Screening sheets that contain oxygen for a target effective hole mass

We search 8 sheets that contain oxygen for an effective hole mass of 1.0 mₑ, allowing a deviation of 0.1 mₑ. The calculations, one candidate at a time, use PBE+D3(BJ) in Quantum ESPRESSO. For every candidate the minimum direct gap is known from earlier calculations, and the table below summarises these values.

| candidate | form | minimum direct gap (eV) |
|---|---|---|
| Bi2S2O | single layer | 1.0 |
| Sb2IBrO2 | single layer | 1.9 |
| LiIO4 | single layer | 2.9 |
| CaH2O2 | 2 layers | 3.7 |
| Mg4H2O5 | single layer | 2.6 |
| MgH2O2 | 2 layers | 3.3 |
| Tl2O | single layer | 1.0 |
| SrH4O3 | single layer | 4.4 |

Since earlier results for sheets that contain oxygen show that those with a larger minimum direct gap mostly have a larger effective hole mass, we let the minimum direct gap guide our choice.

1. The calculation for SrH4O3, our first candidate, yields 1.2 mₑ.
2. Because the value is above the target, we look for a smaller minimum direct gap and take MgH2O2 (3.3 eV). Its result is 1.0 mₑ.

With this result the search is over, because this crystal is the one being sought.